For KCl (rock salt), the task is to tune the pressure until the band gap is 5.485 eV to within 0.050 eV. The calculations were done with optB88-vdW in SIESTA 5.4.2. We can only run at 0, 2, 4 and 8 GPa, which means the closest match among those is the best we can report.

I started at 0 GPa and got 5.186 eV.

That first value was too low, and because it came from the setting at the edge of the range, there's just one direction left to try. 4 GPa came next and gave 5.778 eV.

A straight-line fit to the last two runs points to about 2.0 GPa. The nearest setting is 2 GPa, with a result of 5.513 eV.

Good enough, as it's inside the tolerance, and the search ends there.